Matching a target minimum direct gap among crystals of space group I-4

The search covers 12 crystals of space group I-4. The goal is a minimum direct gap of 1.975 eV, within 0.080 eV. Each candidate is calculated in turn with PBEsol in GPAW 26.7.0. Earlier calculations provide the formation energy of every candidate. The table shows them.

```
candidate   formation energy (eV/atom)
ZnAl2S4                        -1.0221
YPS4                           -0.9397
GeSnS4                         -0.3442
GeSnO4                         -1.4931
LaPS4                          -1.0616
GeSnSe4                        -0.2500
SiGeS4                         -0.5081
Al2CuAgTe4                     -0.2919
AlAsO4                         -1.9470
Si9C                            0.0546
VAlSe4                         -0.4981
CdGePbS4                       -0.4281
```

Earlier results for crystals of space group I-4 show that a higher formation energy mostly goes with a smaller minimum direct gap. This guides the choice among the candidates. The search starts with GeSnO4, whose minimum direct gap is 2.994 eV. Since this exceeds the target, the search moves to a higher formation energy. YPS4 has -0.9397 eV/atom and gives 2.085 eV. The result lies above the target. Next is SiGeS4, with a higher formation energy of -0.5081 eV/atom. It gives 2.553 eV. The rule of thumb fails for SiGeS4, since the result moved away from the target. More than the formation energy plays a role. The search goes on. Since the result is too high, the search turns to GeSnSe4, whose formation energy is higher at -0.2500 eV/atom. Its result is 1.149 eV. By a straight line through the last two results, the target lies near a formation energy of -0.4018 eV/atom. CdGePbS4 comes closest among the rest (-0.4281 eV/atom) and gives 2.260 eV. A straight line through the last two results puts the target at a formation energy of about -0.3824 eV/atom. Of the candidates left, GeSnS4 is closest, at -0.3442 eV/atom. It gives 1.968 eV. This crystal matches the target. The search ends after six runs.